**Target density for WS2 (R3m): search over the strain along [0001] under uniaxial stress**

For WS2 (R3m), the strain along [0001] under uniaxial stress is to be found at which the density comes to 8.016 g/cm³, with a tolerance of 0.006 g/cm³. The runs are done with PBE+D3(BJ) in the unnamed code. Runs may be carried out at -1.5, -1, -0.5 and 0 %, and at no other settings.

A starting run at 0 % yields 7.894 g/cm³. It is known that stretching a crystal usually lowers its density. With the current value too low, the search was therefore moved to −0.5 %, which gave 7.941 g/cm³. A straight line through the last two runs reaches the target at about −1.30 %. The nearest available setting, −1.5 %, gives 8.013 g/cm³. The result lies close enough to the target, and no further runs are needed. In total, three runs were made.

A complete list of the runs described above is given in the following table, in order of execution.

```
strain (%)	density (g/cm³)
0	7.894
-0.5	7.941
-1.5	8.013
```